## Tuning the band gap of Mg2SiSnN4 (I-4) by biaxial strain in the (100) plane

The question is which biaxial strain in the (100) plane brings the band gap of Mg2SiSnN4 (I-4) to 2.064 eV, within 0.005 eV. It is answered with PBE in GPAW 26.7.0. Values are available at -1.5, -0.75, 0, +0.75 and +1.5 %. Other settings have no entries.

Run 1 is at 0 %. The result is 2.026 eV.

Too low. A single run gives no direction, so we try +1.5 %. The result is 1.926 eV.

The last two runs give a linear estimate of about −0.57 %. The next run is at −0.75 %, the nearest available setting. It gives 2.054 eV.

Still short of the target. We continue in the same direction to −1.5 %, which gives 2.078 eV.

No setting meets the target. −1.5 % and −0.75 % are neighbours, and the target of 2.064 eV lies between their results. Neither result is within the tolerance. The closest is −0.75 %, with 2.054 eV. A straight line between the two results reaches 2.064 eV at about −1.06 %.